### A crystal with a chosen density among crystals of the Cu3Au type

The task in this entry is to find, among 11 crystals of the Cu3Au type, one whose density is 4.3 g/cm³ within 0.4 g/cm³. Each candidate is calculated separately with WC in Quantum ESPRESSO.

Each candidate's mean atomic mass is given below. These values are known before the search starts.

| candidate | mean atomic mass (u) |
|---|---|
| FePd3 | 94 |
| TaRh3 | 122 |
| Ni3Pt | 93 |
| TaPd3 | 125 |
| YTl3 | 176 |
| TiPt3 | 158 |
| AlPd3 | 87 |
| YIn3 | 108 |
| Co3Tc | 68 |
| TaIr3 | 189 |
| Al3Cu | 36 |

Earlier results for crystals of the Cu3Au type show that those with a higher mean atomic mass mostly have a higher density, and I use this to guide the choice.

The first candidate is TaIr3, and its density comes out as 21.3 g/cm³. Since the result lies above the target, I choose a candidate with a lower mean atomic mass. It is Al3Cu (36 u), and the result is 4.1 g/cm³. With this result the crystal matches the target, and I stop.